### Finding the pressure that gives Zr (hcp) the wanted lattice parameter a

For Zr (hcp), we search for the pressure that gives a lattice parameter a of 3.16 Å, within 0.01 Å. Each run uses PBEsol in CP2K 2026.2. We pick the answer from 0, 2, 4 and 6 GPa, because those are the only settings we can run.

Starting at 0 GPa, we obtain 3.19 Å. With the value too high, we turn to 4 GPa, because pressure usually shortens the lattice parameters. This run gives 3.14 Å. Fitting a straight line to the last two runs puts the target near 2.4 GPa. We take 2 GPa, the closest setting, which yields 3.16 Å. That is within the tolerance, so no further runs are needed.